The task is to pick out, from 11 crystals that contain molybdenum, a crystal whose shear modulus is 71.4 GPa within 6.0 GPa. Each candidate is calculated in turn with PBEsol, using the unnamed plane-wave code.

For reference, these are the formation energies of the candidates, known from earlier calculations:

```
candidate  structure  formation energy (eV/atom)
HfNbMo2N4       P2/m                      −0.980
Mo3AsP2        P-62c                      −0.589
TiMo2      CdI2 type                      −0.135
WMoC          Pmn2_1                      −0.157
VMoC2            R3m                       0.289
Mo2SiGe3        Amm2                      −0.315
AlRu3Mo2      P4/mmm                      −0.180
Al5AgWMo      P4/mmm                      −0.086
TiMoGe          P3m1                      −0.051
TiMoN          I-4m2                      −0.946
TaMo2CN2        P3m1                      −0.641
```

Among crystals that contain molybdenum, a higher formation energy has mostly gone with a lower shear modulus in earlier results. That helped decide which candidate to try. Starting with TiMoGe, the result was 24.9 GPa. Too low, so the search moved to a lower formation energy. The next candidate, Mo2SiGe3 with −0.315 eV/atom, gave 157.2 GPa. A straight line through the last two results puts the target at a formation energy of about −0.144 eV/atom. Of the candidates left, TiMo2 comes nearest, at −0.135 eV/atom, and it gave 72.5 GPa. That matches the target of 71.4 GPa within the tolerance, so this is the crystal I was looking for. It took three runs to find it.